To identify which of 10 films with (100) faces has an ionisation energy of 5.205 eV within 0.100 eV, we compute the ionisation energy of individual candidates sequentially with LDA in GPAW. The crystal structures were relaxed beforehand with HSE06.

Previously calculated values of the band gap are available for all candidates and are reported in the table that follows.

```
candidate       crystal structure    film  band gap (eV)
BeAg2SnS4(100)                I-4  14.1 Å           1.30
BiVO4(100)               I4_1/amd   7.3 Å           3.01
SrZnAsF(100)               P4/nmm   8.1 Å           0.89
Sn2Te5(100)                  C2/m  11.7 Å           0.76
CdHgS2(100)                Pna2_1  10.8 Å           0.86
Ba2SrS3(100)                 Immm  11.0 Å           1.58
InAlN2(100)                Pna2_1   8.6 Å           1.06
Ba2HfSe4(100)              I4/mmm  12.8 Å           0.66
AgSbS(100)                   Pnma  12.3 Å           0.32
TeO2(100)              P2_12_12_1  10.7 Å           2.73
```

Earlier results for films with (100) faces show that those with a larger band gap mostly also have a higher ionisation energy. This tendency guides the choice of candidates.

We begin with SrZnAsF(100), for which the ionisation energy comes out as 3.820 eV.

With the result too low, Ba2SrS3(100) is selected for its larger band gap (1.58 eV). Its calculated value is 4.006 eV.

This result is too low, so a crystal with a larger band gap is chosen next: TeO2(100), with a band gap of 2.73 eV. It gives 6.925 eV.

The search thus closes without a result. Within the framework of the guiding rule, the results indicate that the wanted crystal should have a band gap from 1.58 eV to 2.73 eV, a range that contains none of the untried candidates. The closest result, obtained for Ba2SrS3(100), was 4.006 eV.